# Screening crystals that contain nitrogen by their minimum direct gap

Which of these 13 crystals that contain nitrogen has a minimum direct gap of 1.193 eV, within 0.100 eV? The minimum direct gap is calculated for one candidate at a time with r2SCAN in VASP 6.6.1. Earlier calculations give the mean nearest-neighbour distance for each candidate:

| candidate | structure | mean nearest-neighbour distance (Å) |
|---|---|---|
| In3BN4 | R-3m | 2.1863 |
| Al3In2As4N | Cm | 2.2885 |
| Ge2PN3 | P2_1 | 1.6669 |
| AgC2N3 | Cmcm | 1.3346 |
| Zn2InPN4 | I-4 | 1.8161 |
| Sc4InN5 | Immm | 2.2426 |
| ZnAl2SnN4 | Pm | 1.9185 |
| ScInN2 | Pna2_1 | 2.1200 |
| CaMg2N2 | P-3m1 | 2.2119 |
| AlSiCN | P3m1 | 1.8462 |
| YSc6InN8 | C2/m | 2.2481 |
| YScBN3 | Pm | 1.8165 |
| Al4Ga3As6N | R3m | 2.3405 |

In earlier results for crystals that contain nitrogen, the minimum direct gap was mostly smaller where the mean nearest-neighbour distance was larger. This helps decide which candidate to try.

1. Candidate one is AlSiCN, which gives 4.821 eV.
2. The result is too high. We move to Al4Ga3As6N, whose mean nearest-neighbour distance is larger at 2.3405 Å, and get 0.282 eV.
3. Drawing a straight line through the last two results, the target should lie near a mean nearest-neighbour distance of 2.2413 Å. The closest remaining candidate is Sc4InN5 (2.2426 Å), which gave 1.217 eV.

This is the one. No further candidates are needed.